The density of Ba2ZnMoO6 (Fm-3m) depends on the pressure. We look for the pressure that gives 6.70 g/cm³, within 0.03 g/cm³. For this we run PET-MAD-S 1.6+D3(BJ) calculations in UPET. The runs are limited to 0, 4, 8, 12 and 16 GPa.

The first setting tried is 8 GPa. It yields 7.04 g/cm³. So far the result is too high. Since pressure raises the density, we move to 0 GPa. The result is 6.69 g/cm³.

The tolerance is met. The search took two runs in total. Interpolation gives a finer answer. Exactly 6.70 g/cm³ would need about 0.23 GPa.